**Screening of crystals that contain tin for a target mean nearest-neighbour distance**

The task is to find which of 10 crystals that contain tin has a mean nearest-neighbour distance of 2.228 Å, within 0.030 Å. The mean nearest-neighbour distance is calculated for one candidate at a time with PBEsol in VASP 6.6.1. The following table lists the candidates with their mean atomic masses, which are known beforehand.

```
candidate   structure  mean atomic mass (u)
SnSb        rock salt                   120
Ba3HfSn2O9     P4/mmm                    65
InAu4Sn            C2                   170
InCuAgSn         P3m1                   101
ZnSnO2             Cm                    54
Al3InSn2O8         Cm                    40
HfGe2SnO6        I4/m                    54
AuSn        NiAs type                   158
BaSnCO           P3m1                    71
Hf2Ge3SnO9       P3m1                    56
```

The selection uses a trend from earlier results for crystals that contain tin: where the mean atomic mass is higher, the mean nearest-neighbour distance is mostly larger. For HfGe2SnO6, the first candidate, the calculated mean nearest-neighbour distance is 2.118 Å. The result falls short of the target. The next candidate has a higher mean atomic mass: Ba3HfSn2O9 (65 u), which gives 2.233 Å. This crystal is the one sought, and the search ends.